Protocol: setting the Drude plasma energy of MgAg (CsCl type) through the biaxial strain in the (110) plane

We look for the biaxial strain in the (110) plane that brings the Drude plasma energy of MgAg (CsCl type) to 8.54 eV within 0.01 eV, calculating with r2SCAN in the unnamed plane-wave code. Calculations are available only at the following settings: 0, +0.8, +1.6 and +2.4 %.

A first calculation at 0 % returns 8.61 eV. The value obtained at the extreme setting used first is too high. This leaves only the settings on one side to be examined, beginning with +0.8 %, for which the calculation gives 8.59 eV. A straight line through the last two runs reaches the target at about +2.80 %. The nearest available setting is +2.4 %, which gives 8.53 eV. With this the target of 8.54 eV is met within the tolerance, and the search is complete.

All runs of this procedure are summarised in the following table, in chronological order.

```
strain (%)  Drude plasma energy (eV)
0                               8.61
0.8                             8.59
2.4                             8.53
```